Which of 15 crystals of space group P3m1 that contain selenium has an elastic constant C13 of 34.39 GPa, within 0.80 GPa? Candidates are calculated one by one with PET-MAD-S 1.6 in UPET 0.3.1. For each candidate, mean nearest-neighbour distance is already known from earlier calculations:

| candidate | mean nearest-neighbour distance (Å) |
|---|---|
| Ge8Sn4Te8Se3S | 2.802 |
| Zn2TeSe | 2.507 |
| Zn5HgTe4Se2 | 2.575 |
| MgHg5Se3S3 | 2.582 |
| Hg6SeS5 | 2.579 |
| Ge2SnTe2Se | 2.829 |
| Cd5Hg3SeS7 | 2.559 |
| MgZn2SeS2 | 2.367 |
| Mg3Zn3SeS5 | 2.391 |
| Mg2Hg2TeSe3 | 2.639 |
| MgZn4Cd3Se8 | 2.501 |
| Mg6TeSeS4 | 2.486 |
| HgPbSeS | 2.691 |
| Hg6Se5S | 2.656 |
| SnPbSeS | 2.843 |

Earlier results for crystals of space group P3m1 that contain selenium show that a larger mean nearest-neighbour distance mostly comes with a lower elastic constant C13. This guides the choice of candidate.

First candidate: Mg3Zn3SeS5. Elastic constant C13: 39.30 GPa.

Result too high. Next candidate MgZn4Cd3Se8, mean nearest-neighbour distance 2.501 Å, larger than before. Result 34.87 GPa.

Target met. This crystal ends the search after two runs.